# Finding the biaxial strain in the (001) plane at which InI3 (P2_1/c) has a given band gap

The task is to find the biaxial strain in the (001) plane at which InI3 (P2_1/c) has a band gap of 2.555 eV. A deviation of 0.004 eV is allowed. Each run is a calculation with r2SCAN+D3(BJ), done in VASP 6.6.1. Calculations are available only at -3, -1.5, 0, +1.5 and +3 %.

The first run is at +1.5 %. It gives 2.573 eV. This is too high. One run does not show which way to go. So a second run is made at -1.5 %. It gives 2.535 eV. By a linear estimate, the target is reached at about +0.1 %. We take 0 %, the nearest setting. The run gives 2.558 eV. This is within the tolerance, so the search ends.